Search over share of Hg replaced by Mg for a chosen density of HgTe (zinc blende)

Using r2SCAN+D4 in VASP, I searched for the share of Hg replaced by Mg at which HgTe (zinc blende) has a density of 6.42 g/cm³, to within 0.20 g/cm³. The available runs cover 0, 25, 50, 75 and 100 % and nothing in between.

Starting at 100 %, I obtain 3.78 g/cm³. My first run used a setting at one end of the available range, and the value came out too low. That left only the settings on one side. I ran 75 % next, and it gave 4.82 g/cm³. The linear estimate from the last two points is 37 %. I take 25 % as the nearest available setting. It gives 6.81 g/cm³. The target sits between the values at 25 % and 75 %. At 50 %, in between, I get 5.83 g/cm³. No available setting hits the target of 6.42 g/cm³ within the tolerance. It lies between the results of 25 % and 50 %, which are next to each other. Of these two, 25 % comes closest, giving 6.81 g/cm³. By a straight line between them, the target would be reached at about 35 %.